The question: at which shear strain between [11-20] and [0001] does the mean nearest-neighbour distance of Sc2AlBiO6 (R3) reach 2.0109 Å, within 0.0005 Å? Calculations with PET-OMat-S+D3(BJ) in UPET 0.3.1 answer it. Runs are available only at 0, +2.25, +4.5 and +6.75 %.

First run: at +4.5 %, the result is 2.0050 Å. We are below the target. To learn the direction, a second run is needed. At +6.75 % it gives 2.0006 Å. The last two runs define a straight line. That line hits the target at roughly +1.5 %. The run at +2.25 %, the nearest setting, gives 2.0079 Å. Fitting a straight line to the last two runs gives about +0.4 %. So the next run is at 0 %. It gives 2.0109 Å. This falls within the tolerance. No further runs are needed.

The table lists every run described above, in the order in which it was made.

```
strain (%)  mean nearest-neighbour distance (Å)
4.5                                      2.0050
6.75                                     2.0006
2.25                                     2.0079
0                                        2.0109
```